## Finding a crystal with a given minimum direct gap among crystals that contain zinc

Among 13 crystals that contain zinc, the one with a minimum direct gap of 3.620 eV is to be found, to within 0.100 eV. The candidates are calculated one at a time in GPAW with PBEsol+D3. A different method, PBEsol, had been used to relax the crystal structures before these calculations were made. The following table lists the mean atomic mass of each candidate, which is already known.

```
candidate           mean atomic mass (u)
ZnP2 (P4_32_12)                    42.44
K4ZnP2 (R-3m)                      40.53
Mg2ZnCdO4 (Pm)                     36.30
MgZnHgTe3 (Imm2)                  112.18
ZnSnP2 (I-42d)                     61.51
ZnAlGaSe4 (I-4)                    68.28
CaZn3O4 (P3m1)                     37.53
MgZn3Se2S2 (Cmm2)                  55.31
Na2ZnGeO4 (C222_1)                 31.00
ZnSiO3 (R32)                       28.29
ZnF2 (P6_222)                      34.46
Zn2Al3InO8 (Cm)                    32.47
Zn2TeSe (P-4m2)                    84.33
```

The choice of candidates can be guided by earlier results for crystals that contain zinc. In those, the minimum direct gap was mostly smaller when the mean atomic mass was higher.

To begin with, the minimum direct gap of K4ZnP2 is calculated. It is 1.066 eV. A lower mean atomic mass should bring the value up, so ZnSiO3 is chosen, with 28.29 u. Its result is 3.601 eV. So the answer is ZnSiO3: its result of 3.601 eV meets the target.